Sought here is the pressure at which Sb4Te5Se (Cm) attains a lattice parameter c of 9.484 Å, within 0.060 Å, as calculated with PET-MAD-S 1.6+D3(BJ) in UPET. Only the following settings are available for the runs: 0, 1, 2, 3 and 4 GPa.

Starting at 1 GPa, the calculation yields 10.276 Å. So far the value is too high. Since pressure usually shortens the lattice parameters, the next setting lies on the side that corrects this, and 2 GPa gives 9.921 Å. The last two runs, joined by a straight line, point to about 3.2 GPa. Taking the nearest setting, 3 GPa, gives 9.647 Å. Drawing a straight line through the last two results puts the target near 3.6 GPa, so the next run is at 4 GPa. It gives 9.486 Å. The target of 9.484 Å is met within the tolerance, and no further runs are needed.